Controlling the mean nearest-neighbour distance of GaP (zinc blende) with the thickness of a film with (110) faces

Using GPAW with PBE+D3(BJ), we search for the thickness of a film with (110) faces at which the mean nearest-neighbour distance of GaP (zinc blende) equals 2.3604 Å to within 0.0006 Å. Calculations can be run only at the settings 3.9, 7.8, 11.7 and 15.6 Å.

Our starting point is 15.6 Å. There the result is 2.3655 Å. Too high at the first, end-of-range setting. That leaves settings on one side only. The next, 7.8 Å, gives 2.3608 Å. The result is within the tolerance of the target value, so no further runs are needed. In total the search took two runs.